At which biaxial strain in the (001) plane does the strain normal to the plane of MnAu2 (I4/mmm) reach -3.3 %, within 0.4 %? Calculations with PBEsol in VASP answer this. The choice of setting is limited to -3, -1.5, +1.5 and +3 %.

We begin at -3 % and get 4.4 %. The result is too high. Recall that a crystal that is stretched in a plane usually gets thinner across it. We therefore try -1.5 % and get 2.0 %. From the last two runs, a straight line puts the target at about +1.8 %. The nearest setting is +1.5 %. There we get -1.8 %. A straight line through the last two runs reaches the target at about +2.7 %. The nearest available setting is +3 %. It gives -3.1 %. This meets the target -3.3 %. No further runs are needed.